Which biaxial strain in the (0001) plane yields a minimum optical phonon frequency of 89.0 cm⁻¹ (within 0.4 cm⁻¹) for Na3P (P6_3/mmc)? We answer with PBEsol calculations in GPAW 26.7.0. Only -2, -1, 0, +1 and +2 % are available as settings for the runs.

The search begins at 0 %, which gives 85.8 cm⁻¹. That is too low, and one run does not show which way to go, so we try -1 %. It gives 87.4 cm⁻¹.

The last two runs, joined by a straight line, reach the target near -2.0 %. The run at -2 %, the nearest setting, returns 88.9 cm⁻¹. We accept this result, since it falls within the tolerance around the target 89.0 cm⁻¹. The search ends after three runs.

All runs from the steps above appear below, in the order of calculation.

| strain (%) | min. optical phonon at Γ (cm⁻¹) |
|---|---|
| 0 | 85.8 |
| -1 | 87.4 |
| -2 | 88.9 |